Using SIESTA at the PBE+D3(BJ) level, we search for the biaxial strain in its plane at which the mean nearest-neighbour distance of CdO (single layer) equals 2.2664 Å within 0.0030 Å. Runs could be performed exclusively at -2.4, -1.2, 0 and +2.4 %, and no intermediate settings were considered.

A first calculation is made at 0 %, giving 2.2372 Å.

The value obtained so far is too low. Since stretching a crystal usually moves its atoms apart, the next run used +2.4 %, which gave 2.2648 Å. This value lies within the tolerance, and the search therefore ends after two runs.